The task is to find the shear strain between [001] and [110] at which InP (zinc blende) has a minimum direct gap of 0.96 eV, within 0.01 eV. I use r2SCAN calculations in VASP 6.6.1 for it. The available runs cover 0, +2.25, +4.5 and +6.75 %, with nothing in between.

At +6.75 %, the first run comes out at 0.75 eV. A value below the target came from the very first run, which used an extreme setting. Only the settings on the opposite side are left, and +4.5 % is tried next, giving 0.86 eV. Going by a straight line through the last two points, the target lies at about +2.5 %. So I take +2.25 %, the nearest setting, which gives 0.96 eV. It falls within the tolerance, which ends the search after three runs.